This search looked for the pressure that gave Cd (hcp) a mean nearest-neighbour distance of 2.9031 Å, within 0.0030 Å. The mean nearest-neighbour distance was calculated with PBEsol, using GPAW. The only settings at which runs could be carried out were 0, 2, 4 and 6 GPa.

A first run was made at 4 GPa. It gave 2.9193 Å.
At this point the value was too high. From physics, pressure usually brings the atoms closer together. Following this, 6 GPa was run next and gave 2.9020 Å.
This met the target of 2.9031 Å within the tolerance, so the search was complete.